Which of 15 films with (010) faces has an ionisation energy of 6.68 eV, within a tolerance of 0.20 eV? To answer this, the ionisation energy of individual candidates is calculated in turn with PBE in GPAW.

The band gap of each candidate is known from earlier calculations and is listed in the following table.

| candidate | crystal structure | film | band gap (eV) |
|---|---|---|---|
| BiSbO4(010) | Cmmm | 11.2 Å | 0.8 |
| Na3ScCl6(010) | P2_1/c | 3.6 Å | 2.3 |
| GeSe2(010) | Fdd2 | 22.1 Å | 1.1 |
| Zn3Be3Se2S4(010) | Cm | 16.8 Å | 2.7 |
| GaCuAsCl(010) | Cc | 7.9 Å | 1.2 |
| SnO2(010) | Pbcn | 11.7 Å | 1.0 |
| Cs2CuAgO2(010) | C2/m | 11.8 Å | 1.0 |
| Ca4LiGaAs4(010) | Cm | 4.2 Å | 1.0 |
| Ca4TeCI2(010) | C2/m | 10.4 Å | 0.5 |
| Si2N2O(010) | Cmc2_1 | 11.1 Å | 3.0 |
| Ga2In3As5(010) | Cm | 8.5 Å | 0.9 |
| CdP2(010) | Pna2_1 | 8.2 Å | 0.7 |
| Mg3CdO4(010) | Cm | 6.7 Å | 2.1 |
| ZrTiS4(010) | P2_1/m | 3.7 Å | 1.4 |
| Sr2ZnWO6(010) | P2_1/c | 5.7 Å | 3.0 |

As earlier results for films with (010) faces show, those with a larger band gap mostly have a higher ionisation energy as well, and this relationship informs the order in which candidates are examined.

Starting with Mg3CdO4(010), the calculated ionisation energy is 5.67 eV.

Since the result falls short of the target, the next candidate is chosen with a larger band gap. This is Zn3Be3Se2S4(010), with a band gap of 2.7 eV, and its calculation yields 6.07 eV.

The result is below the target, which points to a crystal with a larger band gap. For Si2N2O(010), with a band gap of 3.0 eV, the value obtained is 6.59 eV.

The deviation from the target lies within the tolerance. This crystal is accordingly the one sought, found after three runs.